The task: among 8 crystals of two elements, find a crystal with an onset of strong absorption of 2.376 eV, within 0.080 eV. VASP with r2SCAN calculates one candidate after another.

Earlier calculations provide the following values of the band gap for the candidates.

```
candidate  structure  band gap (eV)
MgAs4         P2_1/c          0.338
CdTe          P3_121          0.585
TeO2        P4_12_12          3.422
In3Fe       P4_2/mnm          0.373
InTe          I4/mcm          0.188
ZnS           P6_3mc          2.757
TiO2        I4_1/amd          2.486
Ga4C3           R-3m          0.490
```

Earlier results for crystals of two elements show that those with a larger band gap mostly have a higher onset of strong absorption, and this guides the choice of the next candidate.

Starting with MgAs4, we find an onset of strong absorption of 1.867 eV. The value falls short, so the search moves to a larger band gap. CdTe, at 0.585 eV, returns 2.393 eV. The crystal thus fulfils the condition, and the search ends after two runs.